How the thickness of a film with (10-10) faces was adjusted to set the electron affinity of CuCl (wurtzite)

We searched for the thickness of a film with (10-10) faces at which CuCl (wurtzite) had an electron affinity of 4.228 eV, allowing a deviation of 0.010 eV. All runs used PBEsol in VASP. Before these calculations, the crystal structures had been relaxed with PBE. We could only run calculations at 6.6, 10, 13.3 and 16.6 Å, so we limited the search to these settings.

Our first run was at 6.6 Å. It gave 4.080 eV. We had started at one end of the range, and the result there was already too low. Because no setting lay further out on that side, the search could only continue in the other direction. The next run used 10 Å and returned 4.231 eV. That result fell within the tolerance of the target, and we ended the search after two runs.